# Which of the crystals of space group P2_1/c has the wanted minimum direct gap

Question: which of 17 crystals of space group P2_1/c has a minimum direct gap of 2.33 eV, within 0.20 eV? We calculate the minimum direct gap with PBE in CP2K 2026.2, one candidate at a time. The geometries come from an earlier relaxation with PBEsol, not from the method used for the values.

Known beforehand, the mean atomic mass of the candidates:

| candidate | mean atomic mass (u) |
|---|---|
| TiO2 | 27 |
| HfZn2SnO6 | 52 |
| CsBSe3 | 76 |
| BaPO3 | 43 |
| YScAl2O6 | 28 |
| HfSe2 | 112 |
| ZnGeN2 | 42 |
| CoAs2 | 70 |
| Ag2BiS3 | 87 |
| MgTi2P2O10 | 23 |
| PdPtSe4 | 103 |
| CaMgO4 | 21 |
| Cs3AlO3 | 68 |
| PdPtSe2S2 | 87 |
| LiYO2 | 32 |
| CuP2 | 42 |
| BaPTe3 | 110 |

Among crystals of space group P2_1/c, a higher mean atomic mass has mostly gone with a smaller minimum direct gap in earlier results, so the search uses that.

YScAl2O6 first. Its minimum direct gap is 3.31 eV. Since that is too high, we pick a crystal with a higher mean atomic mass, namely BaPO3 at 43 u. It gives 5.35 eV. The result for BaPO3 moved away from the target, against the rule of thumb. So the mean atomic mass is not all that counts. The search goes on. Since that is too high, we pick a crystal with a higher mean atomic mass, namely BaPTe3 at 110 u. It gives 1.04 eV. The value falls short. A lower mean atomic mass should help, so Ag2BiS3, at 87 u. It gives 0.40 eV. Ag2BiS3 moves us away from the target instead of toward it. The mean atomic mass alone does not settle it. We go on searching. Since that is too low, we pick a crystal with a lower mean atomic mass, namely HfZn2SnO6 at 52 u. It gives 2.47 eV. That fits, so the search stops with this crystal after five runs.